**Search for the biaxial strain in the (001) plane that sets the mean nearest-neighbour distance of BaMg2Pb2 (P4/nmm)**

Using PET-OMat-S in UPET, runs at several settings of the biaxial strain in the (001) plane are made until the mean nearest-neighbour distance of BaMg2Pb2 (P4/nmm) lies within 0.0010 Å of 3.1157 Å. Calculations are available only at -0.75, 0, +0.75 and +1.5 %.

The search begins at 0 %, with a result of 3.1223 Å. It is known that stretching a crystal usually moves its atoms apart. With the value so far too high, the search moves to −0.75 %, which yields 3.1151 Å. This meets the target of 3.1157 Å within the tolerance, and no further runs are needed. An exact value of 3.1157 Å corresponds, by interpolation between the runs, to about −0.688 %.